We seek the share of S replaced by Te at which the volume per atom of Cu2SeS (P3m1) equals 17.836 Å³ to within 0.200 Å³. The calculations use PBE+D3(BJ) as implemented in CP2K. Runs are limited to 0, 33.3, 66.7 and 100 %, and no intermediate settings are available.

At 33.3 %, the starting point, the result is 19.235 Å³.

This is too high, and a single run does not show which way to go, so a second run is made at 66.7 %. It gives 20.566 Å³.

The last step went the wrong way, so the next run is at 0 %, on the other side. It gives 17.843 Å³.

With this, the target of 17.836 Å³ is met within the tolerance, and the search stops here.